To find which of 12 crystals that contain zirconium has a band gap of 2.6 eV within 0.1 eV, I calculated the candidates one by one using VASP at the HLE17 level. All structures had first been relaxed using HSE06. The following table gives the known mean atomic mass for every candidate.

| candidate | structure | mean atomic mass (u) |
|---|---|---|
| ZrGeO4 | I4_1/a | 38 |
| ZrO2 | P2_1/c | 41 |
| ZrSnO4 | Pmm2 | 46 |
| BaZrO3 | cubic perovskite | 55 |
| ZrSnO4 | I4_1md | 46 |
| Ba2ZrTiO6 | P4mm | 51 |
| SrZrN2 | R-3m | 52 |
| ZrHf2SiC4 | P3m1 | 66 |
| ZrSnO4 | Pmmm | 46 |
| Zr3TiO8 | I-42m | 37 |
| Ba2ZrTiO6 | Cmcm | 51 |
| ZrSnO4 | P-42_1m | 46 |

The choice was guided by earlier results for crystals that contain zirconium, in which a higher mean atomic mass mostly came with a smaller band gap.

A first calculation for ZrGeO4 gave 4.3 eV. As the result was above the target, the next candidate needed a higher mean atomic mass. Ba2ZrTiO6 (P4mm), with 51 u, gave 2.6 eV. Its value matches the target of 2.6 eV within the tolerance, so this is the crystal I was looking for.